Matching a wanted maximum atomic spin moment within a set of crystals that contain silicon

Using VASP 6.6.1 with PBE+U, we calculate the maximum atomic spin moment of 12 crystals that contain silicon one at a time, until one reaches 1.7 μB within 0.2 μB.

The table below summarizes the volume per atom of each candidate, taken from earlier calculations.

| candidate | volume per atom (Å³) |
|---|---|
| GdAgSiO4 (Pnma) | 14.4 |
| Ca2EuAl3Si3 (P6_3/mmc) | 22.8 |
| NaNiSiO4 (P2_12_12_1) | 14.2 |
| Gd3RhSiGe (Pnma) | 23.7 |
| La2FeSiO6 (P-1) | 11.7 |
| CsVSiO4 (P6_3) | 18.3 |
| GdAu4Si2 (P4_2/mmc) | 18.7 |
| SrCrSi2O7 (Cmcm) | 12.8 |
| SrNiSi2O6 (C2/c) | 11.8 |
| Gd3Ni6Si2 (Im-3m) | 15.6 |
| GdRuSiGe (Immm) | 18.9 |
| Ba3Fe2Si4O14 (C2) | 13.9 |

Earlier results for crystals that contain silicon show that those with a larger volume per atom mostly have a larger maximum atomic spin moment. We use this to guide the choice of candidates.

1. For NaNiSiO4, the first crystal we calculate, the maximum atomic spin moment is 2.1 μB.
2. This is too high, so we turn to a crystal with a smaller volume per atom: SrCrSi2O7, whose volume per atom is 12.8 Å³. It gives 2.2 μB.
3. The result for SrCrSi2O7 moved away from the target, against the rule of thumb, so the volume per atom is not all that counts. We continue the search. We are above the target, and a crystal with a smaller volume per atom comes next: SrNiSi2O6, at 11.8 Å³. Its result is 1.8 μB.

Since this falls within the tolerance, this crystal is the answer, found after three runs.